**The biaxial strain in the (001) plane at which ScBAs2 (Cm) reaches a target strain normal to the plane**

The aim is to find the biaxial strain in the (001) plane at which the strain normal to the plane of ScBAs2 (Cm) reaches -1.12 %, to within 0.20 %. The strain normal to the plane is calculated with PET-MAD-S 1.6 in UPET 0.3.1. Calculations are available only at the following settings: -3, -1.5, +1.5 and +3 %.

The first setting tried is +3 %, and the value there is -1.85 %. The next run uses -1.5 % and gives 1.26 %. This choice follows from the value so far being too low, since a crystal that is stretched in a plane usually gets thinner across it. A linear estimate based on the last two runs gives about +1.9 %. Taking the nearest available setting, +1.5 %, the result is -1.05 %. This is within the tolerance, and the search ends after three runs.